We look for the biaxial strain in the (001) plane that gives Ba2YNbO6 (Fm-3m) a band gap of 2.879 eV, within 0.008 eV, using LDA calculations in FLEUR. The structures themselves come from an earlier relaxation with r2SCAN. The available runs cover 0, +0.8, +1.6 and +2.4 % and nothing in between.

A first run at 0 % returns 2.986 eV. An extreme setting was tried first, and the result was too high. The settings on the far side of it do not exist, so the search turns to +0.8 %. This run gives 2.932 eV. Drawing a straight line through the last two points puts the target near +1.59 %. The closest setting we can use is +1.6 %, and it yields 2.880 eV. With the target reached within the tolerance, no further runs are needed. In total the search took three runs.